A formation energy of 0.59 eV/atom, within 0.10 eV/atom, is sought among 14 crystals of space group P6_222. Candidates are calculated one after another with r2SCAN in VASP. Earlier calculations provide the mean nearest-neighbour distance of all candidates. They are collected in the table below.

| candidate | mean nearest-neighbour distance (Å) |
|---|---|
| TaGe2 | 2.660 |
| SiO2 | 1.609 |
| CrSi2 | 2.453 |
| TaSi2 | 2.567 |
| GeO2 | 1.746 |
| SiSe2 | 2.298 |
| ZnF2 | 1.898 |
| WAs2 | 2.705 |
| Mg2Ni | 2.619 |
| WSi2 | 2.562 |
| CdF2 | 2.122 |
| WC2 | 2.156 |
| WPb2 | 2.964 |
| WSn2 | 2.900 |

For crystals of space group P6_222, earlier results link a larger mean nearest-neighbour distance with a higher formation energy in most cases. The choice of the next candidate followed this rule.

The first candidate is SiO2. Its formation energy is -3.05 eV/atom. The value is too low. The search moves to a larger mean nearest-neighbour distance. WAs2, with 2.705 Å, gives 0.47 eV/atom. This falls short of the target. WSn2 is chosen next, since its mean nearest-neighbour distance of 2.900 Å is larger. The result is 0.57 eV/atom. This crystal is the one sought. The search needed three runs in total.